### Screening crystals that contain niobium for a target density

The aim is to find, among 15 crystals that contain niobium, one with a density of 8.51 g/cm³ within 0.20 g/cm³. Candidates are calculated one by one using PBEsol in VASP.

Each candidate's mean atomic mass has already been determined and is shown in the following table.

\begin{tabular}{lr}
\hline
candidate & mean atomic mass (u) \\
\hline
Sc2HfNbAg4 (Pmm2) & 99.10 \\
Nb4WSi5 (R-3m) & 69.59 \\
Li2NbCo3O8 (R-3m) & 29.40 \\
TiNbCu4 (Amm2) & 65.83 \\
BaSr2Nb3O9 (P4/mmm) & 49.02 \\
AgNbO3 (P4mm) & 49.75 \\
Hf4NbCrN6 (P-3m1) & 78.58 \\
HfNbPC (P4/mmm) & 78.60 \\
CsKNb2O6 (P4/mmm) & 45.38 \\
NbCoSi2 (P4/mmm) & 52.00 \\
CsNb2TlO7 (P4/mmm) & 57.74 \\
NbW2MoSi6Ge2 (Pm) & 72.53 \\
KScNb2O6 (Amm2) & 36.59 \\
NbAlCuPt (F-43m) & 94.63 \\
Nb3V2N5 (Amm2) & 45.06 \\
\hline
\end{tabular}

Among crystals that contain niobium, a higher mean atomic mass has mostly gone with a higher density in earlier results. The search uses this to decide which candidate to try.

The search starts with Li2NbCo3O8. Its density comes out at 5.16 g/cm³. Since the value is too low, TiNbCu4 is tried next because of its higher mean atomic mass of 65.83 u. Its result is 8.25 g/cm³. A straight line through the last two results puts the target at a mean atomic mass of about 68.90 u. Of the remaining candidates, Nb4WSi5 comes closest (69.59 u), and it gives 7.08 g/cm³. Unexpectedly, Nb4WSi5 moves the result away from the target, indicating that more than the mean atomic mass is at work. Further candidates are therefore calculated. As the value falls short of the target, a crystal with a higher mean atomic mass is chosen next. This is HfNbPC, at 78.60 u, and the result is 9.22 g/cm³. The last two results, joined by a straight line, indicate a mean atomic mass of around 75.61 u. The closest candidate still available is Hf4NbCrN6 (78.58 u). Its result is 12.22 g/cm³. The rule of thumb fails for Hf4NbCrN6, whose result lies further from the target. The mean atomic mass alone does not decide the outcome, and the search carries on. As the value exceeds the target, a crystal with a lower mean atomic mass is chosen next. This is NbW2MoSi6Ge2, at 72.53 u, and the result is 8.61 g/cm³. With this result inside the tolerance, the crystal sought has been found.